Finding the biaxial strain in the (100) plane that gives Al4AsP3 (Pm) a chosen density

The task here is to find the biaxial strain in the (100) plane that brings the density of Al4AsP3 (Pm) to 2.72 g/cm³, with a tolerance of 0.01 g/cm³. The answer comes from calculations with PBEsol using VASP. Calculations are available only at the following settings: -1.5, -0.75, 0, +0.75 and +1.5 %.

Our starting point is +0.75 %, which gives 2.69 g/cm³. The value so far is too low. Since stretching a crystal usually lowers its density, the next setting should lie on the side this indicates, so we try −0.75 %. It gives 2.75 g/cm³.

A linear estimate from the last two runs puts the target at about 0.00 %. The nearest setting we can use is 0 %, and it gives 2.72 g/cm³. The result lies within the tolerance, so no further runs are needed.